Reaching a chosen minimum direct gap in TaNbO5 (Pmc2_1) by adjusting the biaxial strain in the (010) plane

We determine the biaxial strain in the (010) plane at which the minimum direct gap of TaNbO5 (Pmc2_1) reaches 3.196 eV within 0.004 eV, using r2SCAN calculations in the unnamed code. Runs are available at -1, 0, +1 and +2 % and at no intermediate values.

Initially, at 0 %, the value is 3.242 eV.

The value exceeds the target. Since a single run gives no direction, we try +2 % next, obtaining 3.194 eV.

The result agrees with the target of 3.196 eV within the tolerance, and the search is complete.